**A search for a set effective hole mass across crystals that contain sulfur**

Goal: pick, from 10 crystals that contain sulfur, a crystal with an effective hole mass of 0.652 mₑ within 0.020 mₑ. The effective hole mass comes from PBEsol runs in VASP, one candidate at a time. Earlier calculations supply the band gap for every candidate. The table collects these values.

```
candidate	band gap (eV)
Zn3BeS4 (P-43m)	2.77
MgPbS2 (Pmmn)	1.05
Cd4SnS6 (Cc)	1.07
Zn2CdSe2S (P1)	1.10
Zn4TeSe2S (P-42m)	1.00
Cd2SeSO6 (Pm)	2.41
Be3CdSeS3 (Amm2)	1.40
Al2GaInS6 (P-3m1)	0.88
MgZnCd2S4 (Cm)	1.62
CuAg2SeC3S2N3 (Cm)	1.92
```

For crystals that contain sulfur, earlier results link a larger band gap to a larger effective hole mass in most cases, and the search follows this trend. We start with Be3CdSeS3, which gives 0.438 mₑ. Below target. Next comes CuAg2SeC3S2N3, with a larger band gap (1.92 eV), and the result is 0.627 mₑ. To raise the value, we pick a crystal with a larger band gap, Cd2SeSO6 at 2.41 eV. It gives 1.253 mₑ. After three runs, the search stops with no hit. The rule that guides it points to a band gap from 1.92 eV to 2.41 eV, and the remaining candidates all lie outside that window. CuAg2SeC3S2N3 comes closest, with 0.627 mₑ.